The question was at which biaxial strain in the (100) plane the in-plane stress of Sr2PdO3 (Immm) reached 4.06 GPa, within 0.50 GPa. I answered it with calculations using r2SCAN in VASP. The calculations could only be run at -1.5, -0.75, +0.75 and +1.5 %.

Starting at +0.75 %, I got 2.22 GPa. Since more stretching needs more tensile stress and the current value was too low, the next run went to +1.5 %. That run gave 4.32 GPa. That matched the target of 4.06 GPa within the tolerance, so I stopped. Interpolating between the runs, exactly 4.06 GPa would have been reached at about +1.407 %.